# PbO2 (rutile): the biaxial strain in the (110) plane required for a given mean nearest-neighbour distance

The biaxial strain in the (110) plane at which the mean nearest-neighbour distance of PbO2 (rutile) reaches 2.1987 Å, within 0.0010 Å, was determined by calculations with PBEsol in SIESTA 5.4.2. No runs can be made at settings other than -0.5, 0, +0.5 and +1 %.

First, a run at -0.5 % was made, giving 2.1957 Å. It is known that stretching a crystal usually moves its atoms apart. With the current value too low, the search was therefore moved to +0.5 %, where 2.2058 Å was found. The last two runs, joined by a straight line, reach the target at about -0.20 %. The run at 0 %, the nearest available setting, gave 2.2007 Å. The search ended without a suitable setting. The results for -0.5 % and 0 %, which are neighbours among the available settings, enclose the target of 2.1987 Å, yet both lie outside the tolerance. 0 % comes closest, at 2.2007 Å, and linear interpolation between the two gives about -0.20 % for the target.